**Finding the right pressure for a target change in volume per atom of ScN (rock salt)**

For ScN (rock salt), which pressure brings the change in volume per atom to −6.8 %, give or take 0.3 %? We find out by running r2SCAN in VASP. Only the settings 5, 10, 15 and 20 GPa can actually be computed here.

A first run at 10 GPa comes out at −4.2 %. This lies above the target. To see which way the value moves, we run at 20 GPa as well and get −7.7 %. With the target enclosed by 10 GPa and 20 GPa, we pick 15 GPa from between them and get −6.0 %. Neither 15 GPa nor 20 GPa gives a result within the tolerance, although the target of −6.8 % lies between them. Of the two, 15 GPa comes closest with −6.0 %. Drawing a straight line between the two results, we would reach the target at about 17.4 GPa.